Screening crystals of space group P3m1 for one particular density of states near the Fermi level

Which of 13 crystals of space group P3m1 has a density of states near the Fermi level of 0.17 states/eV per atom, within 0.01 states/eV per atom? The density of states near the Fermi level is calculated with LDA in GPAW, one candidate at a time. A separate method, r2SCAN+rVV10, was used to relax the structures first.

The following table lists the known mean atomic mass of each candidate:

```
candidate   mean atomic mass (u)
Si2SnC3                    35.15
TaSi3Ge2C2                 54.31
GaBPN                      31.38
GaB3As2N2                  35.00
ZrWSe2S2                   82.85
WSnSe2S2                   87.44
HfSi3Ge2C2                 54.00
ReWTe3S                   130.82
InB3As2N2                  40.64
WPbSe2S2                  102.18
Sn2TeSe3                  100.32
TiNbTeSe3                  84.21
GaGe2SbTe5                108.30
```

Past calculations on crystals of space group P3m1 point to a trend. A higher mean atomic mass mostly comes with a higher density of states near the Fermi level. This guides the choice of candidates.

The first candidate is ZrWSe2S2. Its density of states near the Fermi level comes out at 0.31 states/eV per atom. This is above the target. A candidate with a lower mean atomic mass should help, and HfSi3Ge2C2 has one, at 54.00 u. Its result is 0.30 states/eV per atom. The result is too high. The next pick is GaBPN, with a lower mean atomic mass of 31.38 u. It returns 0.17 states/eV per atom. This crystal matches 0.17 states/eV per atom closely enough. The search is over.